We have 8 crystals of space group P-4m2 and want one whose mean nearest-neighbour distance is 2.3546 Å, give or take 0.0200 Å. The mean nearest-neighbour distance is calculated with VASP 6.6.1 at the PBE level, one crystal at a time. The table below lists the mean atomic mass of each candidate, which is already known.

| candidate | mean atomic mass (u) |
|---|---|
| HgCdSe2 | 117.7 |
| LiLa2NiSb4 | 103.8 |
| Zn4TeSeS2 | 66.5 |
| Ca2MgGe2Pb | 76.2 |
| Al2Ga4Bi3P3 | 87.7 |
| Hf2SiGeO8 | 48.8 |
| RbInCuN2 | 58.4 |
| Mg2PCl | 28.8 |

For crystals of space group P-4m2, earlier results suggest that the mean nearest-neighbour distance is mostly larger where the mean atomic mass is higher. This is our guide in choosing the next candidate. We start with LiLa2NiSb4, whose mean nearest-neighbour distance comes out as 2.9292 Å. We are above the target, so we go to Zn4TeSeS2, whose mean atomic mass is lower at 66.5 u. This gives 2.4360 Å. The last two results define a straight line that reaches the target at a mean atomic mass of about 60.3 u. RbInCuN2, with 58.4 u, is the closest of the remaining crystals, and it gives 2.3592 Å. This lies within the tolerance, so we have found our crystal after three runs.